## Search for a target density among crystals of space group I-4m2

The search covers 9 crystals of space group I-4m2, with the goal of a density of 5.34 g/cm³ to within 0.08 g/cm³. Candidates are calculated one by one with LDA as implemented in CP2K.

The table lists each candidate together with its mean atomic mass, which is already known.

| candidate | mean atomic mass (u) |
|---|---|
| GeBiSbSe4 | 102.8 |
| Si5Sn | 43.2 |
| AlGa4N5 | 37.6 |
| GeSb2S4 | 63.5 |
| Y2VAsO8 | 36.0 |
| Sc2InN3 | 41.1 |
| In3SbAs2 | 102.7 |
| Hg5Se2S3 | 125.7 |
| Ge5Pb | 95.1 |

Among crystals of space group I-4m2, a higher mean atomic mass has mostly gone with a higher density in earlier results, and the search makes use of this.

The search begins with Si5Sn, and the calculation gives 3.34 g/cm³. The result lies below the target, so the search turns to Ge5Pb, whose mean atomic mass of 95.1 u is higher. Its calculated value is 6.53 g/cm³. This is too high, so the next candidate should have a lower mean atomic mass: GeSb2S4, with 63.5 u. It gives 4.77 g/cm³. The search ended without a match. Judging from the results so far and the rule that guided the search, the sought crystal should have a mean atomic mass between 63.5 u and 95.1 u, but none of the untried candidates falls in that range. The closest result, 4.77 g/cm³, belonged to GeSb2S4.